Calculations with revPBE+D3(BJ), run in SIESTA, are used to locate the strain along [010] under uniaxial stress at which the minimum direct gap of Zn3TeSeS (Cm) comes to 1.215 eV, with a tolerance of 0.007 eV. Calculations are available at -2.4, -1.6, -0.8 and 0 % and at no other settings.

A first calculation is made at 0 % and returns 1.356 eV. The first run was placed at one end of the range of settings, and its result came out too high. Only settings on one side are left to try, so the search moves to -1.6 %, which gives 1.266 eV. Drawing a straight line through the two latest points, one expects the target at roughly -2.51 %. At -2.4 %, the nearest setting available, the calculation gives 1.212 eV. With this result inside the tolerance, the search stops here, having taken three runs.